For HfSnO3 (cubic perovskite), the pressure is varied until the volume per atom comes within 0.04 Å³ of 13.39 Å³, with each setting calculated in Quantum ESPRESSO 7.5 at the PBEsol level. Runs are possible at the following settings only: 0, 3, 6 and 12 GPa.

The initial setting is 0 GPa, for which the calculation gives 13.83 Å³. The value obtained so far is too high. Since pressure lowers the volume per atom, the next run is made with 6 GPa, which gives 13.41 Å³. The search therefore ends, the target of 13.39 Å³ having been reached within the tolerance after two runs.